# Search over share of Lu replaced by Ti for a target entropy at 298 K in LuN (rock salt)

The aim is to determine the share of Lu replaced by Ti for which LuN (rock salt) attains an entropy at 298 K of 16.5 J/(K·mol of atoms), within a tolerance of 0.5 J/(K·mol of atoms). The calculations are carried out in UPET with PET-OMAD-S. Calculations are available only at the following settings: 0, 50, 75 and 100 %.

The initial setting is 0 %, and the corresponding result is 24.5 J/(K·mol of atoms). At the extreme setting used first, the value was too high. This leaves only the settings on one side to be tried. The run at 50 % gives 19.3 J/(K·mol of atoms).

From the last two runs, a linear estimate puts the target at about 77 %. Of the settings available, 75 % lies closest, and there the result is 17.6 J/(K·mol of atoms). Linear estimation from the two latest results suggests a setting of about 91 %. The nearest one available, 100 %, returns 15.1 J/(K·mol of atoms). Although the target of 16.5 J/(K·mol of atoms) lies between the results for 75 % and 100 %, two adjacent settings, neither result is within the tolerance, and no further setting remains. Of the two, 75 % is closer, with 17.6 J/(K·mol of atoms). A linear estimate places the target at about 86 %.